Using PBE as run in VASP, calculations are performed for Y3BePS4 (P-43m) at several values of the biaxial strain in the (001) plane until its mean nearest-neighbour distance lies within 0.002 Å of 2.357 Å. For this question, the available settings are -4.5, -3, -1.5 and 0 %. Runs at any setting in between cannot be made.

The initial run is made at 0 % and gives 2.383 Å.
So far the value is too high. Since stretching a crystal usually moves its atoms apart, the next setting should lie on the side that corrects this, and -3 % was chosen. It gave 2.357 Å.
This result lies close enough to the target, so no further runs are needed.